Goal: the biaxial strain in the (100) plane at which the minimum direct gap of GaInAsP (Pm) reaches 0.752 eV, within 0.009 eV. Calculations use r2SCAN+D3(BJ) in GPAW 26.7.0. The crystal structures were relaxed beforehand with PBEsol. The choice is limited to -1.2, 0, +1.2 and +2.4 %. Runs at other settings are not possible.

First setting 0 %. The value comes out as 0.902 eV.

This is too high. One run does not show which way to go, so a second run is made at +2.4 %. It gives 0.754 eV.

This is close enough. The search is complete after two runs.